Using optB88-vdW in SIESTA 5.4.2, we determine at which biaxial strain in the (0001) plane the band gap of LaAlO3 (R-3c) comes to 3.925 eV, within 0.005 eV. For this question, results exist at -0.8, 0, +0.8 and +1.6 % only.

At 0 %, the starting point, the result is 3.869 eV.

Since the result is too low and a single run gives no direction, the next calculation is at -0.8 %. The result is 3.823 eV.

The last two results, joined by a straight line, reach the target at about +0.97 %. Taking the nearest available setting, +0.8 %, gives 3.897 eV.

Drawing a straight line through the last two points gives about +1.41 % for the target. The nearest setting we can use is +1.6 %. It gives 3.927 eV.

This meets the target within the tolerance, and the search stops after four runs.

All runs discussed so far are collected in the following table, in the order they were made.

| strain (%) | band gap (eV) |
|---|---|
| 0 | 3.869 |
| -0.8 | 3.823 |
| 0.8 | 3.897 |
| 1.6 | 3.927 |